My target is a minimum direct gap of 1.64 eV for ZnBeTeSe (R3m), with a tolerance of 0.01 eV. I vary the strain along [0001] under uniaxial stress and calculate each setting with RPBE in GPAW. The crystal structures used here had already been relaxed with PBEsol before I ran these calculations. My runs are restricted to 0, +1, +2 and +3 %.

My first calculation was at 0 %. The result is 1.66 eV. Since the first value, taken at one end of the available settings, was too high, the remaining candidates all lie on a single side. Next comes +1 %, and it gives 1.64 eV. This is within the tolerance, so I stopped the search after two runs.